Which of the crystals that contain nickel comes closest to a target shear modulus

Which of these 11 crystals that contain nickel has a shear modulus of 37 GPa, give or take 2 GPa? One candidate at a time, PET-OMat-S calculations in UPET answer that.

For each candidate, the volume per atom is available from earlier calculations:

| candidate | structure | volume per atom (Å³) |
|---|---|---|
| Ni3Pd3C2 | C2 | 11.624 |
| Hf2Ni8AsP3 | Amm2 | 12.429 |
| NbIn2Ni9 | P4/mmm | 12.762 |
| TiNiRuW | P4mm | 14.313 |
| Sr3Zr3Co2Ni2 | Cm | 23.761 |
| NiPtTe2 | P-3m1 | 20.362 |
| La2Ga4FeNi | Amm2 | 20.287 |
| In2NiCu4Ag | Pm | 14.800 |
| FeNi2B3 | C2/m | 7.964 |
| MnNiP2 | P-3m1 | 12.570 |
| Ni4Pd | Immm | 11.766 |

Among crystals that contain nickel, a larger volume per atom mostly goes with a lower shear modulus, at least in earlier results. That is a useful guide here.

The first candidate is NiPtTe2, and its shear modulus comes out as 26 GPa.

With the last result too low, La2Ga4FeNi follows (volume per atom 20.287 Å³, which is smaller), and it gives 38 GPa.

This crystal matches 37 GPa within tolerance, which ends the search.